Among 9 crystals with the half-Heusler structure, one with a bulk modulus of 106.79 GPa, within 4.00 GPa, is sought. The bulk modulus is calculated for one candidate at a time at the PBEsol level with VASP 6.6.1. The volume per atom of each candidate, as known from earlier calculations, is listed in the following table.

\begin{tabular}{lr}
\hline
candidate & volume per atom (Å³) \\
\hline
MnPtP & 16.1 \\
TaPtSi & 17.5 \\
AlGaAu & 18.2 \\
TiNiSb & 16.9 \\
ZrPtSn & 21.2 \\
TaRuAs & 17.2 \\
VRuSb & 17.8 \\
LuNiBi & 20.9 \\
AuSiAs & 19.4 \\
\hline
\end{tabular}

The choice of candidates is guided by earlier results for crystals with the half-Heusler structure, in which those with a larger volume per atom mostly show a lower bulk modulus.

The first candidate, VRuSb, yields a bulk modulus of 179.46 GPa. A larger volume per atom is sought next because the value is too high, and LuNiBi, with a volume per atom of 20.9 Å³, gives 95.33 GPa. The result lies below the target, and the next candidate is therefore AuSiAs, whose volume per atom is smaller at 19.4 Å³. A value of 109.35 GPa is obtained. This crystal is therefore the one sought, and the search was ended after three runs.